**Screening formation energies of crystals of space group C2**

This entry looks for a formation energy of -1.105 eV/atom, to within 0.100 eV/atom, among 13 crystals of space group C2, calculating one candidate at a time with PBEsol in Quantum ESPRESSO.

Earlier calculations already give the mean nearest-neighbour distance of every candidate, listed below.

```
candidate     mean nearest-neighbour distance (Å)
YScSi2O7                                     1.73
TiTaSi2Ge2                                   2.57
ZrSiGe2O8                                    1.71
HfTiSi2Ge2                                   2.62
ZrTiSi2Ge2                                   2.63
Ti7CrCN3                                     2.00
Ga2Cd4AgAuO8                                 1.99
ZrSnSe2S2                                    2.45
Ti2CO6                                       1.56
K2Hg3Si2S8                                   2.33
GeC3O8                                       1.41
LaScSi2O7                                    1.74
AlGa2InP4                                    2.38
```

Guiding the choice: in earlier results for crystals of space group C2, those with a larger mean nearest-neighbour distance mostly had a higher formation energy.

ZrSiGe2O8 is calculated first and gives -2.333 eV/atom. Since this falls short, a candidate with a larger mean nearest-neighbour distance is chosen: K2Hg3Si2S8 (2.33 Å), which returns -0.704 eV/atom. With the value too high, Ti7CrCN3 comes next for its smaller mean nearest-neighbour distance of 2.00 Å, and it gives -1.159 eV/atom. Found it. This crystal meets the tolerance after three runs.